## Searching crystals that contain boron for a wanted minimum direct gap

Goal: a minimum direct gap of 0.58 eV, within 0.10 eV, among 15 crystals that contain boron. The minimum direct gap comes from PBEsol calculations in SIESTA 5.4.2, one candidate at a time.

For each candidate, the table below lists the mean nearest-neighbour distance from earlier calculations.

```json
[
  {"candidate": "GaB2PN2", "structure": "P3m1", "mean nearest-neighbour distance (Å)": 1.6603},
  {"candidate": "YGa3B4O12", "structure": "R32", "mean nearest-neighbour distance (Å)": 1.5158},
  {"candidate": "GaB2As2P", "structure": "P3m1", "mean nearest-neighbour distance (Å)": 2.0853},
  {"candidate": "AlCu2BSe4", "structure": "I-4", "mean nearest-neighbour distance (Å)": 2.2171},
  {"candidate": "B3AsN2", "structure": "I-4m2", "mean nearest-neighbour distance (Å)": 1.7032},
  {"candidate": "AlBAs2", "structure": "P-4m2", "mean nearest-neighbour distance (Å)": 2.2290},
  {"candidate": "AlBN2", "structure": "R3m", "mean nearest-neighbour distance (Å)": 1.6479},
  {"candidate": "AlBAsN", "structure": "R3m", "mean nearest-neighbour distance (Å)": 1.7982},
  {"candidate": "B5As4P", "structure": "R3m", "mean nearest-neighbour distance (Å)": 2.0426},
  {"candidate": "AlB2As3", "structure": "P3m1", "mean nearest-neighbour distance (Å)": 2.1408},
  {"candidate": "BAs", "structure": "R-3m", "mean nearest-neighbour distance (Å)": 1.9211},
  {"candidate": "Ga2InBN4", "structure": "Cm", "mean nearest-neighbour distance (Å)": 1.7830},
  {"candidate": "AlBPN", "structure": "R3m", "mean nearest-neighbour distance (Å)": 1.7719},
  {"candidate": "Al3B2As5", "structure": "R3m", "mean nearest-neighbour distance (Å)": 2.2519},
  {"candidate": "BP", "structure": "zinc blende", "mean nearest-neighbour distance (Å)": 1.9725}
]
```

The choice is guided by earlier results for crystals that contain boron. In these, crystals with a larger mean nearest-neighbour distance mostly have a smaller minimum direct gap.

1. BAs is calculated first and gives 1.94 eV.
2. The result is above the target. I turn to a crystal with a larger mean nearest-neighbour distance, AlB2As3 (2.1408 Å), which gives 0.92 eV.
3. A straight line through the last two results puts the target at a mean nearest-neighbour distance of about 2.2140 Å. Of those left, AlCu2BSe4 comes nearest (2.2171 Å). It gives 1.54 eV.
4. Against the tendency, AlCu2BSe4 moved the value away from the target. Mean nearest-neighbour distance is clearly not all that counts. I continue. Since the value is too high, a larger mean nearest-neighbour distance is needed. Al3B2As5 has 2.2519 Å and gives 0.56 eV.

With this, the crystal that meets the target of 0.58 eV is found, and the search ends.